The minimum direct gap of YTlBr4 (Cmmm) was calculated with VASP 6.6.1 at the PBEsol level for several values of the strain along [001] under uniaxial stress, until a value of 2.85 eV was reached within 0.01 eV. The search is limited to the values 0, +0.75, +1.5 and +2.25 %, at which calculations can be performed.

A first run at 0 % gave 2.75 eV. The first run was performed at an end of the range of settings and fell short of the target. The remaining candidates therefore lay on one side only, and the calculation was repeated with +1.5 %, giving 2.82 eV. A linear estimate from the previous two runs suggests +2.14 %. Accordingly, +2.25 % was chosen as the nearest available setting, yielding 2.85 eV. The deviation from the target of 2.85 eV is smaller than the tolerance, and the search was stopped at this point.

The table below gives all of the preceding runs, arranged in the order of their execution.

| strain (%) | minimum direct gap (eV) |
|---|---|
| 0 | 2.75 |
| 1.5 | 2.82 |
| 2.25 | 2.85 |